# Searching crystals that contain titanium for a target refractive index

Using AM05 in VASP, we calculate the refractive index of 8 crystals that contain titanium one at a time until one lies within 0.04 of 2.60. Structure relaxation was done separately, with r2SCAN, before these runs. Previous calculations provide the band gap of each candidate. The table lists them.

```
candidate   structure  band gap (eV)
TiZn2SnO6          R3           2.66
Zr3TiN4O2        Amm2           1.09
TiSi2GeO8          C2           4.42
Ti2N2O         Cmc2_1           2.08
SrCaTi2O6       I-42m           2.13
MgTiZnSnO6         R3           2.81
TiSiO4          F-43m           4.05
TiGeN2O            Cc           2.57
```

Within crystals that contain titanium, earlier results show that the refractive index is mostly lower when the band gap is larger. Candidates are chosen with this in mind.

First we calculate TiSi2GeO8: the refractive index is 1.64.

Since the value is below the target, the next choice is Ti2N2O, whose band gap is smaller at 2.08 eV. The result is 2.46.

The value is too low. Zr3TiN4O2, with a smaller band gap of 1.09 eV, comes next and gives 2.58.

This crystal is the one that was looked for, and the search ends.